### Finding the biaxial strain in the (0001) plane that gives WSeS (P-6m2) the wanted volume per atom

At which biaxial strain in the (0001) plane does the volume per atom of WSeS (P-6m2) reach 19.3 Å³, within 0.1 Å³? I ran PBE+D3(BJ) calculations in VASP to find out. The runs are limited to the following settings: -2.4, -1.2, 0, +1.2 and +2.4 %.

At 0 % the result is 18.6 Å³.

The value so far is too low. Since stretching a crystal usually gives it more volume, the next run goes to +2.4 %, which gives 19.4 Å³.

That is within the tolerance, so the search stops here.

If one wanted exactly 19.3 Å³, interpolation points to about +2.10 %.